### Searching films that contain magnesium for a given surface energy

Calculations with SevenNet-l3i5 in SevenNet 0.13.0 are run on 14 films that contain magnesium in turn. The aim is a surface energy of 0.69 J/m². The tolerance is 0.04 J/m². For each candidate, the mean nearest-neighbour distance is already known from earlier calculations. The table shows these values.

```
candidate         crystal structure    film  mean nearest-neighbour distance (Å)
MgSnO3(0001)                    R-3  14.1 Å                                2.032
Ca6MgAu(100)                   C2/m   5.9 Å                                3.141
Mg2TeS(010)                      Cm   4.3 Å                                2.476
MgGa3Ni4(10-10)                R-3m   5.9 Å                                2.435
Ca2MgPdPt(100)                 Imm2   4.3 Å                                2.693
Mg4ZnO5(001)                   Immm  15.1 Å                                2.087
NaMgF3(100)                    Pnma   8.2 Å                                2.028
MgSnBi2(11-20)                  R3m   7.3 Å                                2.895
Mg2SeS(110)                  P4/mmm   8.0 Å                                2.610
MgZnF4(100)                 P-42_1m   9.5 Å                                1.991
MgO(10-10)                 wurtzite   5.7 Å                                1.912
MgCd3Se3S(11-20)                R3m   4.2 Å                                2.528
MgHg2Te3(100)                 I-4m2   6.9 Å                                2.806
MgZnO2(001)                I4_1/amd   4.3 Å                                2.128
```

The choice of candidates is guided by earlier results for films that contain magnesium. In these, the surface energy is mostly lower when the mean nearest-neighbour distance is larger. The first calculation is for MgSnO3(0001). The surface energy is 0.84 J/m². The value is too high. MgZnO2(001) is calculated next, because its mean nearest-neighbour distance of 2.128 Å is larger. The result is 0.69 J/m². This is the crystal the search was looking for. It was found after two runs.